Volume per atom among crystals that contain aluminium

Among 9 crystals that contain aluminium, find one with a volume per atom of 17.53 Å³ to within 0.50 Å³. Each candidate needs its own SCAN calculation in VASP.

The known values of mean atomic mass for the candidates are as follows.

```
candidate,structure,mean atomic mass (u)
AlInAsP,P3m1,61.9
Al2GaN3,P3m1,27.6
TiAl,P-3m1,37.4
Al3SbAsP,P3m1,51.4
AlAg,CsCl type,67.4
TiAlCoNi,P4mm,48.1
Sc3Al3Ga2Ir,P-62m,60.8
AlCo,CsCl type,43.0
LaLuAl2O6,P-3m1,46.4
```

For crystals that contain aluminium, earlier results link mean atomic mass and volume per atom. Where the mean atomic mass is higher, the volume per atom is mostly larger too. That steers the search.

The first candidate is TiAlCoNi. Its volume per atom comes out at 12.23 Å³. Too low. The next candidate should have a higher mean atomic mass. We take Sc3Al3Ga2Ir (60.8 u), which gives 17.40 Å³. The search ends here. This crystal is the one.